Targeting a specified density in SnPbTeSe (P4/mmm) through control of strain along [100] under uniaxial stress

The aim is to find the strain along [100] under uniaxial stress at which the density of SnPbTeSe (P4/mmm) reaches 6.836 g/cm³, within 0.006 g/cm³. This is determined by a series of PBE calculations in CP2K. Calculations are available only at the following settings: -1.5, 0, +1.5 and +3 %.

A first calculation is made at +3 % and returns 6.798 g/cm³. So far the value is too low. It is known that stretching a crystal usually lowers its density. The search therefore moves to 0 %, and the result is 6.883 g/cm³. According to a linear estimate based on the last two runs, the target should be met at about +1.7 %. At +1.5 %, the nearest setting that can be used, the result is 6.840 g/cm³. The target of 6.836 g/cm³ is thereby met within the tolerance, and the search stops here.